To find the pressure at which ZnGa6SiN8 (Pm) attains a lattice parameter b of 3.1085 Å, within 0.0030 Å, we performed a series of PBEsol calculations with VASP. Since runs are possible only at 0, 3, 6, 9 and 12 GPa, the answer is restricted to these values.

At 0 GPa, the initial run gives 3.1397 Å. It is known that pressure usually shortens the lattice parameters. As the current result was too high, this pointed to 3 GPa as the next setting, and the run there gave 3.1237 Å. Drawing a straight line through the last two points suggests that the target is reached at roughly 5.9 GPa. At the nearest available setting, 6 GPa, the calculation yields 3.1086 Å. The result is thus within the tolerance, and the search concluded after three runs in total.

For completeness, every run discussed in this section is collected in the following table, arranged in the order in which it was carried out.

```
pressure (GPa),b (Å)
0,3.1397
3,3.1237
6,3.1086
```